Which of these 14 cadmium-doped crystals that contain oxygen has a change in volume per atom of −1.50 %, within 0.10 %? We find out by calculating change in volume per atom for one candidate after another with PET-OMat-S+D3(BJ) in UPET 0.3.1.

From earlier calculations we already know the distance to the site's neighbours for every candidate. The table lists them.

```
candidate   crystal structure                                                                defect  mean distance to neighbours (Å)
AlInO3                    R3c                                            Cd-doped, cell of 40 atoms                            2.338
Al3InO6                    R3                                            Cd-doped, cell of 40 atoms                            2.295
NaAlO2                   R-3m  Cd-doped, +1.2% biaxial strain in the (0001) plane, cell of 28 atoms                            2.185
MgZnGeSnO6                 R3                                            Cd-doped, cell of 40 atoms                            2.276
LaGaO3                   R-3c                                            Cd-doped, cell of 30 atoms                            2.202
AlIn3O6                    R3                                            Cd-doped, cell of 40 atoms                            2.338
BiIO                   P4/nmm                                            Cd-doped, cell of 24 atoms                            2.392
MgGaInO4                  R3m                                            Cd-doped, cell of 28 atoms                            2.302
MgZnSiGeO6                 R3                                            Cd-doped, cell of 40 atoms                            2.250
Bi2BrClO2                P4mm                                            Cd-doped, cell of 24 atoms                            2.374
In2O3                    R-3c                                            Cd-doped, cell of 30 atoms                            2.324
ZrO2                   P2_1/c                                            Cd-doped, cell of 24 atoms                            2.301
LiTaO3                    R3c                                            Cd-doped, cell of 40 atoms                            2.326
NaFeO2                   C2/m                                            Cd-doped, cell of 32 atoms                            2.263
```

Earlier results for cadmium-doped crystals that contain oxygen show that those with a larger distance to the site's neighbours mostly have a smaller change in volume per atom. We can use that to guide the choice. Starting with Cd-doped AlInO3, the result is 0.35 %. Since the result is above the target, we pick Cd-doped BiIO with its larger distance to the site's neighbours of 2.392 Å. That gives −1.48 %. That matches the target of −1.50 % within the tolerance, so this crystal is the one we wanted.